The aim is to find, among 10 crystals of space group I4/mmm, one with a density of 13.9 g/cm³ within 0.5 g/cm³. Candidates are calculated one by one using PBEsol in Quantum ESPRESSO. Below, the candidates are listed together with their mean atomic mass, which is known beforehand.

| candidate | mean atomic mass (u) |
|---|---|
| Ca2CuCl2O2 | 35.23 |
| V2O5 | 25.98 |
| V2S5 | 37.45 |
| V2Se5 | 70.96 |
| LaCo2Si2 | 62.59 |
| Ag5Cl4F | 70.01 |
| Ba2SrCaZr4O12 | 47.96 |
| BaMnSb2 | 108.95 |
| Nb3Au4 | 152.37 |
| VPt3 | 159.05 |

Among crystals of space group I4/mmm, a higher mean atomic mass has mostly gone with a higher density in earlier results. The search uses this to decide which candidate to try.

We begin with VPt3, which gives 18.4 g/cm³. As the value exceeds the target, a crystal with a lower mean atomic mass is chosen next. This is BaMnSb2, at 108.95 u, and the result is 6.3 g/cm³. A straight line through the last two results puts the target at a mean atomic mass of about 140.42 u. Of the remaining candidates, Nb3Au4 comes closest (152.37 u), and it gives 14.8 g/cm³. The search ends here without a match. On the basis of the results so far and the rule guiding the search, the wanted crystal should have a mean atomic mass between 108.95 u and 152.37 u, but none of the candidates not yet calculated falls in that range. The closest result was that of Nb3Au4, at 14.8 g/cm³.